### Screening crystals that contain silicon for a given minimum direct gap

Which of 10 crystals that contain silicon has a minimum direct gap of 5.89 eV, within 0.20 eV? To answer this, candidates are calculated one after another using RPBE in ABINIT. Structural relaxation was carried out separately, with PBE, before the present calculations were run. The search is guided by the mean atomic mass, which is already known for all candidates:

| candidate | structure | mean atomic mass (u) |
|---|---|---|
| SnSiO4 | P2_1 | 35.13 |
| SiO2 | Pna2_1 | 20.03 |
| Si2GeN4 | P2_1/m | 26.40 |
| Zr3Si3N8 | P-6 | 33.57 |
| ZrSiO4 | Cmmm | 30.55 |
| SiC | P3m1 | 20.05 |
| SiO2 | P3_221 | 20.03 |
| Si2GeO6 | C2 | 24.98 |
| ZrSi7C8 | P3m1 | 23.99 |
| SiO2 | P6_222 | 20.03 |

The choice is guided by earlier results for crystals that contain silicon, in which a higher mean atomic mass usually accompanies a smaller minimum direct gap.

First to be calculated is Si2GeO6, with a minimum direct gap of 4.96 eV. The result lies below the target. The next choice, SiC, has a lower mean atomic mass of 20.05 u and gives 2.89 eV. The result for SiC moved away from the target, against the rule of thumb, so the mean atomic mass is evidently not the only factor. The search continues. With the value below the target, a candidate with a lower mean atomic mass is needed, and SiO2 (Pna2_1) (20.03 u) gives 5.84 eV. The result is within tolerance of the target, which identifies this as the crystal sought.